Target volume per atom of InBSbP (R3m) reached through the pressure

The pressure at which the volume per atom of InBSbP (R3m) reaches 20.2 Å³, within 0.1 Å³, is sought by calculations with PBEsol in VASP. Calculations are available for 0, 1.5, 3 and 6 GPa only.

Starting at 0 GPa, a value of 21.5 Å³ is obtained. So far the value is too high. 3 GPa is tried next, since pressure lowers the volume per atom. It gives 20.8 Å³.

A linear estimate from the last two runs places the target at about 5.6 GPa, so the nearest available setting, 6 GPa, is used. It gives 20.1 Å³. This result lies within the tolerance, so no further runs are made.